Finding the share of Y replaced by In that gives YCuO2 (R-3m) a desired density

Suppose we need the density of YCuO2 (R-3m) to be 5.5 g/cm³, within 0.1 g/cm³. Calculations with PBEsol in VASP 6.6.1 tell us which share of Y replaced by In achieves this. Calculations are available only at the following settings: 0, 33.3, 66.7 and 100 %.

We begin at 0 % and obtain 5.1 g/cm³. The opening run was placed at the edge of the range of settings. Its result fell short of the target, which leaves only the settings on one side to explore. Moving to 66.7 % gives 5.9 g/cm³.

From a linear estimate based on the last two runs, the target should be reached near 33 %. The closest setting we can use is 33.3 %, and it yields 5.5 g/cm³. The result lies within the tolerance of the target value, so no further runs are needed.

It is useful to see these runs side by side, so the table below repeats each of them in the order in which it was made.

| share replaced (%) | density (g/cm³) |
|---|---|
| 0 | 5.1 |
| 66.7 | 5.9 |
| 33.3 | 5.5 |